Using VASP with SOGGA11, a series of runs is made to locate the share of Si replaced by Ge at which the density of states near the Fermi level of CoSi2 (fluorite) matches 0.374 states/eV per atom to within 0.010 states/eV per atom. Only the settings 0, 25, 75 and 100 % are available for these runs.

At 25 %, the starting point, the result is 0.435 states/eV per atom.

This is above the target, and a single run does not show which way to move, so a second run is made at 0 %. It gives 0.375 states/eV per atom. That lies within tolerance of the target of 0.374 states/eV per atom, and the search stops after two runs.